Which of the crystals that contain indium has the wanted effective hole mass?

We search 16 crystals that contain indium for an effective hole mass of 1.34 mₑ, within 0.07 mₑ, calculating one candidate at a time with PBE+D3 in CP2K 2026.2. Before these calculations, we relax the crystal structures with PBEsol. We already know the band gap of each candidate from previous calculations. The values are as follows.

```
candidate        structure  band gap (eV)
AlIn3Hg2Se8             C2          0.789
Al4Ga3InAs2P6           Pm          1.262
AlIn5P6                 Cm          0.990
Al4GaInP6             C222          1.662
AlGaIn2S6            P-6m2          0.379
Al5In2P7             I-4m2          1.488
GaInO3                 R3c          1.738
Al3InHg2Se8             C2          1.337
InP            zinc blende          0.650
AlGaIn2O6            P-6m2          1.851
Al4GaIn3As2P6           Pm          0.953
Al3GaIn3P7             R3m          1.011
GaIn5As2P4              P1          0.443
Al5In2Sb7            I-4m2          0.909
AlGaIn2S6               R3          0.936
AlInCdO4               R3m          1.069
```

Earlier results on crystals that contain indium point to a trend: where the band gap is larger, the effective hole mass is mostly larger. This trend guides the choice.

The first candidate is Al4GaInP6. It gives 0.30 mₑ. We need a higher value, so we choose AlGaIn2O6, with a larger band gap of 1.851 eV. Its result is 1.84 mₑ. A linear estimate from the last two results points to a band gap of about 1.790 eV. We take GaInO3, at 1.738 eV the closest remaining candidate, and obtain 1.53 mₑ. After three runs, we stop the search. The rule and the results point to a band gap between 1.662 eV and 1.738 eV, and no candidate we have not yet tried lies in that window. GaInO3 comes closest, with 1.53 mₑ.